Exercise: setting the density of HfSe2 (CdI2 type) by changing the share of Se replaced by S

In this exercise, we look for the share of Se replaced by S at which HfSe2 (CdI2 type) has a density of 6.9 g/cm³, to within 0.1 g/cm³. The calculations use PBE+D3(BJ) in the unnamed plane-wave code. Keep in mind that runs exist for 0, 16.7, 50, 83.3 and 100 % only.

At 0 %, the first calculation gives 7.7 g/cm³.

With 50 %, the next run gives 6.9 g/cm³. This is the only direction left, because the first run used the last setting at one end of the range and its value was too high.

This is within the tolerance, so the search ends here.